The question here is at which biaxial strain in the (100) plane the band gap of NaFeO2 (C2/m) reaches 0.36 eV, within 0.01 eV. We answer it with PBE calculations in CP2K. The available settings are 0, +0.8, +1.6 and +2.4 %, and no others can be run.

The first result, at 0 %, is 0.32 eV. With the first run at one end of the range and its value too low, the remaining choices all lie on one side. Running +0.8 % gives 0.36 eV. With that, the result is inside the tolerance and no further runs are needed.